### Finding the biaxial strain in its plane that gives WMoTe4 (single layer) a set minimum direct gap

Find, with HSE06 in the unnamed plane-wave code, the biaxial strain in its plane that gives WMoTe4 (single layer) a minimum direct gap of 1.58 eV within 0.01 eV. Structures: relaxed with PBE before these calculations. The search is restricted to the settings -1.6, -0.8, 0, +0.8 and +1.6 %.

Start at 0 %, which gives 1.54 eV. Too low, but which way to go is not yet known. At +0.8 %: 1.46 eV. Wrong direction, so the next run goes to the other side, at -1.6 %: 1.66 eV. A linear estimate puts the target at about -0.64 %, so -0.8 % is next and gives 1.61 eV. No setting meets the tolerance. -0.8 % and 0 % are neighbours whose results bracket 1.58 eV, and the closer one is -0.8 % (1.61 eV). Linear interpolation puts the target near -0.46 %.